## A hunt through crystals that contain iodine for a given minimum direct gap

The search covers 12 crystals that contain iodine. The goal is a minimum direct gap of 1.3 eV, within 0.1 eV. One by one, candidates get a revTPSS calculation in VASP 6.6.1.

Earlier calculations supply one number per candidate: its mean nearest-neighbour distance. The table gives these numbers.

```json
[
  {"candidate": "Cs2SnI6 (Fm-3m)", "mean nearest-neighbour distance (Å)": 3.171},
  {"candidate": "BaSrIN (R3m)", "mean nearest-neighbour distance (Å)": 2.915},
  {"candidate": "CsSnI2Cl (Pmmm)", "mean nearest-neighbour distance (Å)": 3.207},
  {"candidate": "CsCdI2Cl (Pmmm)", "mean nearest-neighbour distance (Å)": 3.058},
  {"candidate": "NaI (rock salt)", "mean nearest-neighbour distance (Å)": 3.242},
  {"candidate": "CuI (zinc blende)", "mean nearest-neighbour distance (Å)": 2.595},
  {"candidate": "Cs2PtI6 (Fm-3m)", "mean nearest-neighbour distance (Å)": 3.001},
  {"candidate": "Cs2HfI6 (Fm-3m)", "mean nearest-neighbour distance (Å)": 3.144},
  {"candidate": "CsGeI2Cl (Pmmm)", "mean nearest-neighbour distance (Å)": 3.060},
  {"candidate": "CsRbPtI6 (F-43m)", "mean nearest-neighbour distance (Å)": 2.992},
  {"candidate": "Cs2YAgI6 (Fm-3m)", "mean nearest-neighbour distance (Å)": 3.263},
  {"candidate": "TlI (Cmcm)", "mean nearest-neighbour distance (Å)": 3.368}
]
```

For crystals that contain iodine, earlier results point one way. When the mean nearest-neighbour distance is larger, the minimum direct gap is mostly larger too. That helps decide which candidate to try.

First up is TlI, with a minimum direct gap of 2.1 eV.

The result is above the target. We turn to a crystal with a smaller mean nearest-neighbour distance: CsSnI2Cl, at 3.207 Å. Its result is 1.8 eV.

Fitting a straight line to the last two results gives a mean nearest-neighbour distance of about 2.939 Å. So BaSrIN is next, at 2.915 Å. Its result is 1.6 eV.

That is too high. So the next crystal should have a smaller mean nearest-neighbour distance. We pick CuI, with 2.595 Å. It gives 1.4 eV.

So the search has found its crystal. It took four runs.